The target is a density of 3.82 g/cm³ for Si4Ge3C (Pm), within 0.01 g/cm³. To find the strain along [001] under uniaxial stress that gives it, runs with PET-MAD-S 1.6 in UPET were made. Runs are restricted to 0, +1.2, +2.4 and +3.6 %, and no intermediate settings can be computed.

Starting at 0 %, the calculation yields 3.85 g/cm³. So far the value is too high. Since stretching a crystal usually lowers its density, the next setting lies on the side that corrects this, and +2.4 % gives 3.79 g/cm³.

A straight line through the last two runs reaches the target at about +1.2 %. The nearest available setting is +1.2 %, which gives 3.82 g/cm³. Since the result falls within the tolerance of the target, the search ends.